## Searching crystals of three elements for a crystal of given density

I looked for a crystal among 10 crystals of three elements whose density is 4.7 g/cm³ to within 0.1 g/cm³, computing one at a time with AM05 in VASP. Candidates and their known mean atomic mass:

```
candidate         structure  mean atomic mass (u)
Ga2GeSe               I-42d                    73
AlGa4N5               I-4m2                    38
Si3GeC4                  Cm                    26
V2Si3Ge                Amm2                    43
ScAlN2                P-4m2                    25
KNbO3      cubic perovskite                    36
Ni3PtGe4                 Pm                    83
Cd2SeS                 R-3m                    84
ScAl3N4               P-43m                    23
SrSnO3     cubic perovskite                    51
```

Earlier results for crystals of three elements show that a higher mean atomic mass mostly goes with a higher density, which guides the choice here.

AlGa4N5 goes first and gives a density of 5.6 g/cm³. Since the value is too high, the next candidate is Si3GeC4, whose mean atomic mass is lower (26 u). Result: 4.0 g/cm³. Joining the last two results by a straight line, the target falls at a mean atomic mass of about 31 u. Next is KNbO3, at 36 u: 4.7 g/cm³. This crystal fits, so the search stops.